At which share of Cu replaced by Pd does Nb2Al3Cu (P6_3/mmc) attain a distance to the site's neighbours of 2.4802 Å, to within 0.0010 Å? This was determined from PBEsol calculations performed with the unnamed plane-wave code. Calculations are available only at the following settings: 0, 8.33, 16.67 and 25 %.

The first run, at 8.33 %, gives 2.5026 Å.

This lies above the target. A second run at 25 %, needed to determine the direction of change, yields 2.5066 Å.

The previous change moved the value away from the target. A run on the opposite side, at 0 %, yields 2.4800 Å.

The result is within the tolerance, so no further runs were required.

All of the calculations discussed in this section are listed below in the order of execution.

| share replaced (%) | mean distance to neighbours (Å) |
|---|---|
| 8.33 | 2.5026 |
| 25 | 2.5066 |
| 0 | 2.4800 |